Finding the thickness of a hydrogen-capped film with (10-10) faces that gives Ge (P6_3/mmc) the wanted band gap

I looked for the thickness of a hydrogen-capped film with (10-10) faces at which Ge (P6_3/mmc) has a band gap of 0.88 eV, allowing 0.05 eV either way, using PBEsol in GPAW. Only the settings 3.5, 6.9, 10.4 and 13.8 Å can be run, and no values in between.

The first run, at 10.4 Å, gave 0.66 eV. Since the value was too low and the direction was not yet known, I made a second run at 3.5 Å, obtaining 1.41 eV.

The results at 3.5 Å and 10.4 Å bracket the target. The next run, at 6.9 Å between them, gave 0.88 eV. With this result the target is met within the tolerance, after three runs.